Selection of sheets that contain selenium by ionisation energy

The search seeks, among 10 sheets that contain selenium, one with an ionisation energy of 6.30 eV to within 0.06 eV, calculating each candidate in turn with HSE06@PBE in GPAW 26.7.0. Structural relaxation preceded the calculations and was done with rev-vdW-DF2.

The band gap of each candidate, known from earlier calculations, is listed below.

| candidate | form | band gap (eV) |
|---|---|---|
| PtSnSe4 | single layer | 1.80 |
| PbSe | 4 layers | 1.35 |
| WMoTe3Se | 2 layers | 1.38 |
| PdSeO3 | 2 layers | 2.53 |
| Ge6Sn2Se5S3 | single layer | 1.52 |
| WMoSe4 | single layer | 2.01 |
| Ge2TeSe | single layer | 0.90 |
| GeSnSe2 | 4 layers | 1.01 |
| PbSeO3 | single layer | 4.87 |
| Sb4Te5Se | 2 layers | 0.54 |

The choice is guided by earlier results for sheets that contain selenium, in which the ionisation energy is mostly higher where the band gap is larger.

1. Sb4Te5Se is taken first and gives 4.81 eV.
2. Too low, so the search turns to a larger band gap, choosing PdSeO3 (2.53 eV), which gives 6.30 eV.

This crystal is therefore the one sought, and the search ends.